Question: at which biaxial strain in the (0001) plane does the density of Fe3Sn (P6_3/mmc) reach 8.488 g/cm³, within 0.010 g/cm³? Calculations with PET-OMat-S in UPET answer it. Runs are available only at -0.5, 0, +0.5 and +1 %.

Starting at 0 % gives 8.552 g/cm³. The value is too high, and stretching a crystal usually lowers its density. So +0.5 % comes next. It gives 8.486 g/cm³. This meets the target. At +0.5 % the value is 8.486 g/cm³. The search took two runs. Interpolating between the runs gives about +0.485 % for exactly 8.488 g/cm³.